Fermi velocity of NbWSiC (R3m) as a function of biaxial strain in the (0001) plane

Sought: the biaxial strain in the (0001) plane that gives NbWSiC (R3m) a Fermi velocity of 4.059 ×10⁵ m/s, within 0.004 ×10⁵ m/s. All runs were made with r2SCAN in GPAW. No settings other than 0, +1.2, +2.4 and +3.6 % were considered in the calculations.

At 0 %, the first run yields 4.070 ×10⁵ m/s.

The extreme setting used first gave too high a value. Consequently, only the settings on one side were left to be tried, and the run with +2.4 % followed, yielding 4.049 ×10⁵ m/s.

A linear estimate through the last two results gives about +1.3 %. The closest available setting, +1.2 %, is used next and yields 4.061 ×10⁵ m/s.

The target 4.059 ×10⁵ m/s is thereby reached within the tolerance, and no further runs were made.